## NaBr (rock salt): adjusting biaxial strain in the (111) plane to reach a target volume per atom

Target: a volume per atom of 26.73 Å³ for NaBr (rock salt), with a tolerance of 0.04 Å³. The setting to vary is the biaxial strain in the (111) plane, and the calculations use r2SCAN in VASP 6.6.1. We can only run the calculations at 0, +1, +2 and +3 %.

At +3 %, the first result is 26.99 Å³. The value so far is too high. Since stretching a crystal usually gives it more volume, we move to +2 %, which gives 26.71 Å³.

The result matches the target within the tolerance, so we stop here. If exactly 26.73 Å³ were needed, interpolation between the runs points to about +2.07 %.